### Biaxial strain in the (0001) plane as a control on the minimum direct gap of GeC (R-3m)

Calculations with PBEsol in GPAW 26.7.0 are used to determine the biaxial strain in the (0001) plane at which GeC (R-3m) has a minimum direct gap of 1.891 eV, to within 0.040 eV. It should be kept in mind that the calculations were restricted to -1.2, 0, +1.2 and +2.4 %.

We begin at +2.4 %, where the calculation yields 1.117 eV.

A value that is too low at the very end of the range leaves only one direction open. The search accordingly moves to 0 %, where the result is 1.637 eV.

A straight line through the last two runs reaches the target at about -1.2 %. The nearest available setting is -1.2 %, which gives 1.910 eV.

With the result now inside the tolerance, the search ends. It required three runs in all.